Target: a minimum direct gap of 3.17 eV for Na2BrF (Pmmn), tolerance 0.02 eV. Variable: biaxial strain in the (100) plane. Calculations: PBEsol in VASP 6.6.1. Structures: relaxed in advance with PBE, not with the method used for these values. Calculations can be carried out for -2.4, -1.6, -0.8 and 0 % only, and at no other setting.

A first calculation at -1.6 % returns 3.31 eV. The value is too high, and the direction of change is not yet known. A second run at -2.4 % gives 3.39 eV. Drawing a straight line through the last two points puts the target near -0.20 %. The run at 0 %, the closest available setting, gives 3.14 eV. Between -1.6 % and 0 % the result crosses the target. The run at -0.8 % gives 3.23 eV. The results for the adjacent settings -0.8 % and 0 % enclose 3.17 eV, yet each lies outside the tolerance. The closest result belongs to 0 % and amounts to 3.14 eV. Joining the two results by a straight line gives an estimate of about -0.27 % for the target.